The search covers 13 films with (10-10) faces, looking for an ionisation energy of 9.781 eV within 0.080 eV, and each candidate is calculated individually with PBE in CP2K. The geometries used here come from an earlier relaxation with PBEsol.

From earlier calculations, the band gap of each candidate is already known:

```
candidate          crystal structure              film  band gap (eV)
CuScO2(10-10)                   R-3m             5.5 Å          0.797
AlN(10-10)                  wurtzite             8.1 Å          2.676
CuCl(10-10)                 wurtzite            12.9 Å          1.081
Al6SbAs3P2(10-10)               P31m             6.0 Å          0.871
ZnS(10-10)                  wurtzite            13.1 Å          2.318
ZnO(10-10)                  wurtzite            11.2 Å          0.952
BP(10-10)                   wurtzite             8.3 Å          0.707
Ge(10-10)                   P6_3/mmc  10.4 Å, H-capped          0.733
AlF3(10-10)                     R-3c             7.1 Å          6.036
Sc2GaN3(10-10)                 P-3m1             5.4 Å          1.991
ScAlN2(10-10)                   R-3m             3.5 Å          1.656
Sc2Al3InN6(10-10)               P31m             4.9 Å          1.619
MgZnO2(10-10)                   R-3m             4.3 Å          0.852
```

Since earlier results for films with (10-10) faces show that a larger band gap mostly comes with a higher ionisation energy, that relation is used to decide which candidate to try. The first candidate is ZnO(10-10), and its ionisation energy comes out at 5.815 eV. The result is too low, so a crystal whose band gap is larger comes next. That is AlN(10-10) (2.676 eV), which gives 5.741 eV. The result for AlN(10-10) moved away from the target, against the rule of thumb, so the band gap is evidently not all that matters. The search continues regardless. Being too low, this calls for a candidate with a band gap that is larger. AlF3(10-10), at 6.036 eV, gives 9.815 eV. Since this meets the target value 9.781 eV, the search is finished.